The task is to find, among 10 crystals that contain niobium, a crystal with a density of 7.802 g/cm³, to within 0.100 g/cm³. Each candidate is calculated separately with PBEsol in VASP 6.6.1.

The mean atomic mass is already known for every candidate. It is listed below.

| candidate | structure | mean atomic mass (u) |
|---|---|---|
| NbHg2Sb3 | P2_1 | 143.2 |
| NbAs | rock salt | 83.9 |
| Nb4GaSe8 | F-43m | 82.5 |
| NbSb | Cm | 107.3 |
| ZrNbB4 | P6/mmm | 37.9 |
| NbAs | CsCl type | 83.9 |
| TiNb | Cmmm | 70.4 |
| K2TaNbO6 | P4/mmm | 44.8 |
| NbPb | P4/mmm | 150.1 |
| NbSb | wurtzite | 107.3 |

Earlier results for crystals that contain niobium show that those with a higher mean atomic mass mostly have a higher density. We use this to guide the choice. We start the search with K2TaNbO6 and obtain 5.872 g/cm³. The value is below the target. We therefore choose NbAs (rock salt), which has a higher mean atomic mass of 83.9 u, and obtain 7.868 g/cm³. This is within the tolerance of the target, so this crystal is the one we were looking for.